## Target minimum direct gap for Si (diamond): search over strain along [110] under uniaxial stress

At which strain along [110] under uniaxial stress does the minimum direct gap of Si (diamond) come to 2.42 eV, within 0.03 eV? Calculations with rSCAN in Quantum ESPRESSO are used to answer this. Structural relaxation preceded these calculations and was carried out with PBEsol. Calculations are available only at the following settings: 0, +1.5, +3 and +4.5 %.

At 0 %, the first run yields 2.72 eV.

The first run used the extreme setting at one end of the available range, and its value was already too high. Only settings on one side of it could therefore bring the value down, and the next run used +3 %, which gave 2.40 eV.

With 2.40 eV at +3 %, the target of 2.42 eV is met. In total, two runs were made.

Interpolation between the runs gives about +2.81 % as the setting for exactly 2.42 eV.